The goal is the biaxial strain in the (0001) plane that brings the mean nearest-neighbour distance of ZnHg4Se5 (R3m) to 2.596 Å, with a tolerance of 0.001 Å. The runs use PBEsol in VASP. Only the settings -1, -0.5, 0, +0.5 and +1 % are available for runs.

We start at 0 % and obtain 2.592 Å.

The current result is too low, and stretching a crystal usually moves its atoms apart. The next run therefore uses +0.5 % and yields 2.596 Å. This lies within the tolerance of the target, so the search ends here.